Goal: find the strain along [11-20] under uniaxial stress at which Si9GeSn6 (R3m) has a volume per atom of 26.025 Å³, within 0.007 Å³. We use GFN1-xTB calculations in tblite 0.8.0. The data set covers -1.5, -1, -0.5 and 0 % and no other settings.

First run: at 0 %, 26.051 Å³. The value so far is too high. Since stretching a crystal usually gives it more volume, the next run uses −0.5 %. It gives 26.023 Å³.

This matches the target of 26.025 Å³ within the tolerance. The search stops after two runs. Interpolating between the runs gives about −0.464 % for exactly 26.025 Å³.